The search concerns HfIrRu2O8 (Pmmm): which biaxial strain in the (100) plane gives a density of states near the Fermi level of 0.63 states/eV per atom, within 0.01 states/eV per atom? It is carried out with r2SCAN in VASP 6.6.1. A separate PBE relaxation preceded these calculations. Only the settings 0, +1.5, +3 and +4.5 % can be used for runs.

First, 0 % is tried, giving 0.52 states/eV per atom.
An extreme setting was used first and produced a result below the target. Only one side of the range is left to search. +3 % gave 0.59 states/eV per atom.
A linear estimate from the last two runs puts the target near +4.7 %. The closest setting available is +4.5 %, which gives 0.63 states/eV per atom.
The target of 0.63 states/eV per atom is met within the tolerance. The search is complete after three runs.